The question addressed by these PBEsol calculations in Quantum ESPRESSO is at which biaxial strain in the (010) plane the volume per atom of ZnPbS2 (Cm) equals 24.32 Å³, within a tolerance of 0.06 Å³. Runs can be performed at -1.5, -0.75, 0, +0.75 and +1.5 %, and at no settings in between.

At 0 %, the first calculation gives a value of 24.06 Å³. At this point the result is too low. It is known that stretching a crystal usually gives it more volume. This points the search toward +1.5 %, where the value is 24.65 Å³. From the last two runs, a linear estimate puts the target at about +0.66 %. The closest setting available is +0.75 %, and there the result is 24.35 Å³. That value is close enough to the target of 24.32 Å³, and no further runs are needed.